The search looks among 13 crystals that contain tungsten for one with a formation energy of -1.603 eV/atom ± 0.100 eV/atom. Candidates are calculated one by one with r2SCAN in VASP. The candidates and their mean nearest-neighbour distances, as obtained in earlier calculations, are as follows.

| candidate | mean nearest-neighbour distance (Å) |
|---|---|
| Ta2AlW (P4_2/mmc) | 2.62 |
| Ta3NbW2C6 (P-62m) | 2.23 |
| CrW2MoC4 (Cm) | 2.14 |
| Pd2W (I4/mmm) | 2.72 |
| Ba2WTeO8 (I-4) | 1.97 |
| MgZnW2N4 (Imm2) | 2.13 |
| Al3W2 (I4/mmm) | 2.64 |
| WMo2Si6 (C222) | 2.56 |
| TiNbW2Si4 (Pmm2) | 2.59 |
| Au4W (I4/m) | 2.83 |
| Ba2SrWO6 (R-3) | 2.14 |
| CrW2MoO12 (Imm2) | 1.77 |
| WTeO6 (P4cc) | 1.86 |

Earlier results for crystals that contain tungsten show that those with a larger mean nearest-neighbour distance mostly have a higher formation energy. This guides the choice of candidates.

Candidate 1, MgZnW2N4, yields -0.771 eV/atom. The result exceeds the target. Moving to a smaller mean nearest-neighbour distance, we take WTeO6 (1.86 Å), which gives -1.612 eV/atom. The search therefore ends: this is the crystal sought.